**Finding the biaxial strain in the (0001) plane at which AlAs (wurtzite) reaches a chosen strain normal to the plane**

Using SevenNet 0.13.0 with SevenNet-0, several runs were made to find the biaxial strain in the (0001) plane at which AlAs (wurtzite) has a strain normal to the plane of 1.9 %, allowing a difference of 0.2 %. Calculations can only be carried out at the following settings: -3, -1.5, +1.5 and +3 %.

A first run is made at +1.5 %, and it gives -0.9 %.

The current result is too low. From physics it is known that a crystal that is stretched in a plane usually gets thinner across it. Following this, the next run used -1.5 % and gave 0.9 %.

From the last two runs, a straight line would reach the target near -3.2 %. Since the nearest available setting is -3 %, the next run uses it and gives 1.9 %.

The result is within the tolerance, so the search is complete after three runs.